At which share of Nb replaced by Ta does SrNb3C6 (R3m) reach a lattice parameter c of 3.356 Å, to within 0.002 Å? This is settled by PBE calculations run in the unnamed code. Only 0, 33.3, 66.7 and 100 % are available as settings for the runs.

A first run is made at 100 % and gives 3.331 Å. Since the opening run already used the extreme setting and fell short, the search can only move one way from here. Running 66.7 % next: 3.342 Å.

Drawing a straight line through the two latest results puts the target at about 24 %, so 33.3 % is used as the nearest available setting. Result: 3.356 Å. The result at 33.3 %, 3.356 Å, lies within the tolerance, so the search stops here after three runs.